**Solution: choosing the biaxial strain in the (0001) plane that gives Cu (hcp) its wanted volume per atom**

Using HSE06 in VASP 6.6.1, runs at several settings of biaxial strain in the (0001) plane are made until the volume per atom of Cu (hcp) lies within 0.1 Å³ of 12.5 Å³. Runs can be done only at 0, +1.5, +3 and +4.5 %.

Run one is made at 0 % and gives 12.0 Å³.

So far the result is too low, and stretching a crystal usually gives it more volume. This points to +3 % as the next setting. It gives 12.5 Å³. This is within the tolerance, so the search ends here.